Among 10 crystals that contain lanthanum, a crystal with a longitudinal speed of sound of 5.29 km/s, to within 0.09 km/s, was sought. Candidates were calculated one after another with CHGNet 0.3.0, using the chgnet package. Values of the mean atomic mass, already known for every candidate, are given in the table below.

| candidate | structure | mean atomic mass (u) |
|---|---|---|
| La2ScAlO6 | P4/mmm | 45 |
| LaAs | rock salt | 107 |
| LaP | rock salt | 85 |
| LaRh3B | Pm-3m | 92 |
| La2TiFeO6 | P4/mmm | 48 |
| LaScAlBiO6 | R3 | 52 |
| KLaSn2O6 | P4/mmm | 51 |
| LaPb3 | Cu3Au type | 190 |
| LaFe2BiO6 | R3 | 56 |
| La2O3 | P-3m1 | 65 |

For crystals that contain lanthanum, previous results indicated that the mean atomic mass and the longitudinal speed of sound mostly moved in opposite directions, those with a higher mean atomic mass having a lower longitudinal speed of sound. This informed the selection.

1. Starting with LaRh3B, the calculation gave 4.31 km/s.
2. As the value fell short of the target, the next candidate was LaFe2BiO6, whose mean atomic mass was lower at 56 u. The result was 4.46 km/s.
3. To raise the result, a candidate with a lower mean atomic mass was selected, namely La2ScAlO6 (45 u). It gave 6.84 km/s.
4. By a linear estimate from the two latest results, the target corresponds to a mean atomic mass of about 52 u. The closest remaining candidate, LaScAlBiO6 at 52 u, yielded 5.53 km/s.

After four runs, the search was closed without a result. The rule that guided it, applied to the values already obtained, called for a mean atomic mass between 52 u and 56 u. No candidate that remained untried fell within these bounds, and the nearest value found was 5.53 km/s, for LaScAlBiO6.